Among 15 crystals of space group P3m1 that contain sulfur, the aim is to find a crystal with a mean nearest-neighbour distance of 2.5050 Å, within 0.0100 Å. Each candidate is calculated in turn, using r2SCAN in the unnamed plane-wave code. For all candidates the mean atomic mass is known in advance, as the following table shows.

\begin{tabular}{lr}
\hline
candidate & mean atomic mass (u) \\
\hline
HgGeS & 101.76 \\
Cd8Se3S5 & 81.03 \\
Mg3SeS2 & 36.00 \\
Zn3CdSe2S2 & 66.33 \\
TaMoCS & 80.24 \\
Mg3Hg3SeS5 & 76.16 \\
ScAgS2 & 54.24 \\
Cd4TeSe2S & 95.91 \\
BeCd5Se3S3 & 75.35 \\
Hg3TeS2 & 132.25 \\
Zn5CdTe5S & 92.45 \\
Cd6SeS5 & 76.14 \\
Zn5HgSe2S4 & 67.81 \\
Cd2SeS & 83.96 \\
ZnCd2S3 & 64.40 \\
\hline
\end{tabular}

In earlier results for crystals of space group P3m1 that contain sulfur, crystals whose mean atomic mass is higher mostly have a mean nearest-neighbour distance that is larger, which serves as a guide for the selection.

1. The search starts with HgGeS, and the calculation gives 2.7613 Å.
2. This is too high, so the next candidate should have a lower mean atomic mass. The choice is ScAgS2, whose mean atomic mass is 54.24 u, and it gives 2.5110 Å.

ScAgS2 meets the target of 2.5050 Å with 2.5110 Å, after two runs.